The task is to find which of 10 crystals of three elements has a band gap of 2.046 eV, to within 0.090 eV. We work through the candidates one by one. The calculations use HSE06@PBE in GPAW. The structures used here come from an earlier relaxation with r2SCAN+rVV10. For each candidate, the mean atomic mass is known in advance. The values are listed here.

\begin{tabular}{lr}
\hline
candidate & mean atomic mass (u) \\
\hline
Ge4Se3S (P-1) & 69.94 \\
PbSnS2 (Amm2) & 97.51 \\
AlBN2 (C2/m) & 16.45 \\
SnPS3 (R-3) & 49.17 \\
Ge2Bi2Te5 (P-3m1) & 133.47 \\
WSeS (Pm) & 98.29 \\
Ge2TeSe (Pmn2\_1) & 87.96 \\
Pb3SeO6 (Cmcm) & 79.66 \\
W2Te3Se (P3m1) & 138.24 \\
MgPbSe2 (Cm) & 97.36 \\
\hline
\end{tabular}

I used a trend from earlier results for crystals of three elements. In these, a higher mean atomic mass mostly comes with a smaller band gap.

We start with Ge2Bi2Te5. The result is 0.968 eV.

The result is below the target. The next candidate should have a lower mean atomic mass. We choose WSeS, at 98.29 u. It gives 1.390 eV.

From the last two results, a straight line suggests a mean atomic mass near 43.60 u. We take SnPS3, whose mean atomic mass is 49.17 u. The result is 2.102 eV.

It meets the target within the tolerance. The search needed three runs to find this crystal.